**Worked example: choosing from crystals that contain oxygen by density**

Which of 14 crystals that contain oxygen has a density of 3.8 g/cm³, to within 0.2 g/cm³? The density is calculated with MACE-MPA-0 in MACE, one candidate at a time. For every candidate the mean atomic mass is known beforehand, as listed here.

| candidate | mean atomic mass (u) |
|---|---|
| Mg3Hf2O7 (Cmc2_1) | 45.16 |
| Ta2O5 (Pmmn) | 63.13 |
| HfTi2O6 (I4/mmm) | 41.14 |
| KBaNaSnO4 (P-1) | 47.77 |
| Ba2SrHfTi2O9 (Cmmm) | 52.03 |
| Zr3HfO8 (Pmm2) | 48.35 |
| Cd3SO2 (P-3m1) | 66.88 |
| Si3GeO8 (P-4m2) | 23.74 |
| KNa7B4O10 (P1) | 18.33 |
| Na2SnO3 (Cmcm) | 35.45 |
| La2YTi3O9 (P4/mmm) | 43.62 |
| Mg2Zn2CdO5 (R3m) | 37.18 |
| CaCoO2 (P4/mmm) | 32.75 |
| NaLiMn2O4 (P2/m) | 25.48 |

Among crystals that contain oxygen, a higher mean atomic mass has mostly gone with a higher density in earlier results, and this guides which candidate to try.

The first candidate is La2YTi3O9, whose density comes out at 5.9 g/cm³. The result is above the target. The next candidate should have a lower mean atomic mass, and NaLiMn2O4, at 25.48 u, gives 4.0 g/cm³. This is the crystal we were looking for, so the search ends here.